### Volume per atom of AlInO3 (Cm) as a function of biaxial strain in the (010) plane

For AlInO3 (Cm), the biaxial strain in the (010) plane that gives a volume per atom of 11.40 Å³ within 0.03 Å³ is determined with PBE, using VASP 6.6.1. Runs are restricted to -1, 0, +1 and +2 %.

At 0 %, a value of 11.59 Å³ is obtained in the first run.

Because stretching a crystal usually gives it more volume, and the value so far is too high, the search was moved to −1 %. A value of 11.42 Å³ was found.

This lies within the tolerance of the target, and the search is stopped here.